# The Fermi velocity of crystals that contain sodium: a search for a target value

Among 10 crystals that contain sodium, we look for a Fermi velocity of 7.61 ×10⁵ m/s. Anything within 0.20 ×10⁵ m/s will do. The Fermi velocity comes from r2SCAN calculations in VASP 6.6.1, done for one candidate after another. All structures had already been relaxed with PBEsol. The calculations here used those structures.

To guide the choice, we use the mean atomic mass. It is known for all candidates, as listed below.

```
candidate	structure	mean atomic mass (u)
NaWO2	R-3m	59.7
NaNiO2	R-3m	28.4
NaTiO2	R-3m	25.7
NaS	rock salt	27.5
NaS	CsCl type	27.5
NaTiIN	R3m	52.9
Na3In	I4/mmm	45.9
NaTiBrN	R3m	41.2
NaGaTeSe	P4mm	74.8
NaCd	Pmmn	67.7
```

In earlier results for crystals that contain sodium, mean atomic mass and Fermi velocity mostly rise together. So we pick candidates by their mean atomic mass. Our first calculation is for Na3In. It gives 6.04 ×10⁵ m/s. With the result below the target, the search moved to NaTiIN, whose mean atomic mass is higher at 52.9 u, and obtained 2.48 ×10⁵ m/s. NaTiIN did not behave as the rule of thumb predicts. Its result lies further from the target. So more than the mean atomic mass is at play. On to the next step. To bring the value up, the next candidate has a higher mean atomic mass: NaGaTeSe (74.8 u). The result is 7.69 ×10⁵ m/s. This crystal meets the target, 7.61 ×10⁵ m/s, and we stop after three runs.